### The biaxial strain in the (001) plane at which HfGeO4 (I4_1/a) reaches the wanted band gap

The band gap of HfGeO4 (I4_1/a) should come to 6.53 eV, within 0.03 eV. I searched for the biaxial strain in the (001) plane that does this, using LMBJ in VASP. The structures were relaxed first, with r2SCAN. These calculations used them as they were. Keep in mind that the settings are limited to -1.2, 0, +1.2 and +2.4 %.

I started at 0 %. That gave 6.41 eV. That is too low. One run doesn't tell which way to go, so I ran a second one at -1.2 %. It gave 6.54 eV. This lies within the tolerance of the target. The search took two runs. Interpolating between runs, exactly 6.53 eV would be reached at about -1.11 %.